Finding the biaxial strain in the (10-10) plane at which FeNiPdPt (R3m) reaches a target strain normal to the plane

Calculations with PBEsol in VASP are used to determine the biaxial strain in the (10-10) plane at which the strain normal to the plane of FeNiPdPt (R3m) equals 1.8 %, within a tolerance of 0.2 %. Calculations can be carried out only at the following settings: -2, -1, +1 and +2 %.

The first run, at +1 %, gives -0.8 %.
Because the current value is too low and a crystal that is stretched in a plane usually gets thinner across it, the setting is moved accordingly. The run at -2 % gives 1.8 %.
Since this is within the tolerance, the search is complete.